## The volume per atom across crystals that contain molybdenum and the search for a desired value

Among 16 crystals that contain molybdenum, we seek one whose volume per atom is 15.8 Å³ within 0.3 Å³, calculating candidates one by one with OFR2 in VASP 6.6.1.

Each candidate's mean atomic mass is known from the outset and appears in the table that follows.

| candidate | mean atomic mass (u) |
|---|---|
| V2FeMo (Heusler) | 63 |
| MoP (WC type) | 63 |
| WMoN2 (Pmm2) | 77 |
| NbMo2 (cubic Laves) | 95 |
| WMo (CsCl type) | 140 |
| Hf2TiMoN2 (Amm2) | 88 |
| VMo7C4 (P3m1) | 64 |
| Mo2C (CdI2 type) | 68 |
| NbCrMo (Imma) | 80 |
| Nb2CrMo3 (R-3m) | 88 |
| IrMo7 (Pm-3) | 108 |
| Ta2WMo (Heusler) | 160 |
| MgMoN2 (P6_3/mmc) | 37 |
| MoB (Cmcm) | 53 |
| Cr2Mo2C3 (C2/m) | 47 |
| Mo2N (P-31m) | 69 |

For crystals that contain molybdenum, previous results indicate that the volume per atom tends to be larger when the mean atomic mass is higher. This tendency informs which candidate is tried. First in line is Hf2TiMoN2, with a calculated volume per atom of 13.5 Å³. To raise the result, a candidate with a higher mean atomic mass is needed, and IrMo7 (108 u) is calculated next, giving 15.4 Å³. The value lies below the target, and WMo, whose mean atomic mass of 140 u is higher, is tried next. The result is 15.6 Å³. This is the crystal that was sought, and the search ends after three runs.